Our aim is a minimum direct gap of 6.127 eV for Li2TaNbO6 (Amm2), within 0.009 eV. The setting to vary is the pressure, and each run is a PBE0@PBE calculation in GPAW. Before these calculations, all structures had been relaxed with PBEsol. Runs can be done at 0, 5, 10 and 20 GPa, but not at any setting in between or beyond.

At 5 GPa, the first result is 6.145 eV.

We are above the target, and with only one run we cannot say which way to go. Trying 20 GPa gives 6.031 eV.

The target lies between the results at 5 GPa and 20 GPa, so the next run is at 10 GPa, between the two. It gives 6.101 eV.

The search ends without a match. The neighbouring settings 5 GPa and 10 GPa give results on either side of 6.127 eV, and neither falls within the tolerance. Closest is 5 GPa, at 6.145 eV. Drawing a straight line between them puts the target at roughly 7.0 GPa.